Selecting from crystals of two elements by transverse speed of sound

Which of 9 crystals of two elements has a transverse speed of sound of 1.579 km/s, within 0.060 km/s? We answer this by calculating the transverse speed of sound with PET-OMat-S in UPET, one candidate after the other. For each candidate, the mean nearest-neighbour distance is already available from earlier calculations. The values are as follows.

| candidate | mean nearest-neighbour distance (Å) |
|---|---|
| In2Au (antifluorite) | 2.88 |
| MgAg (CsCl type) | 2.89 |
| Ta3Fe (Fm-3m) | 2.76 |
| CrNi4 (I4/m) | 2.46 |
| Nb5Ag3 (C2/m) | 2.66 |
| NbIr3 (Cu3Au type) | 2.78 |
| ZnSe (P4_2/mnm) | 2.46 |
| NbAs2 (C2/m) | 2.65 |
| NbH2 (fluorite) | 1.98 |

In earlier results for crystals of two elements, the transverse speed of sound has mostly been lower where the mean nearest-neighbour distance is larger, so the mean nearest-neighbour distance serves as a guide for picking candidates.

The search begins with CrNi4, whose transverse speed of sound is 3.435 km/s.

The result is above the target. We move to a crystal with a larger mean nearest-neighbour distance, In2Au at 2.88 Å, and obtain 1.545 km/s.

That settles it after two runs: this crystal is the one we were looking for.